### Searching crystals of four elements for a target band gap

The search covers 10 crystals of four elements. The goal is a band gap of 1.53 eV, within 0.09 eV. One by one, candidates get an LDA calculation in GPAW 26.7.0. A separate method, HSE06+D3, was used earlier to relax the crystal structures. The mean atomic mass of every candidate is already known. The table lists it.

| candidate | mean atomic mass (u) |
|---|---|
| ZrWMoO8 (P3m1) | 45.4 |
| CuAgC4N6 (C2/m) | 25.3 |
| Bi6Te3Se4S2 (C2/m) | 134.4 |
| Bi4Te3SeS2 (Cm) | 136.2 |
| Bi2TeSeS (C2/m) | 131.3 |
| Bi6Te3Se4S2 (Cm) | 134.4 |
| H3C4S3N (P2_1/c) | 14.7 |
| Mg2AsPSe6 (R3) | 62.8 |
| Bi4TeSe3S2 (Cm) | 126.5 |
| Bi6Te3Se2S4 (Cm) | 128.2 |

Among crystals of four elements, a higher mean atomic mass mostly goes with a smaller band gap, according to earlier results. The search uses this to pick the next candidate.

We start with Bi4Te3SeS2. The result is 0.28 eV. Too low. Mg2AsPSe6 has a lower mean atomic mass, namely 62.8 u, so it comes next. It gives 1.52 eV. This crystal is the one that was sought, and the search stops.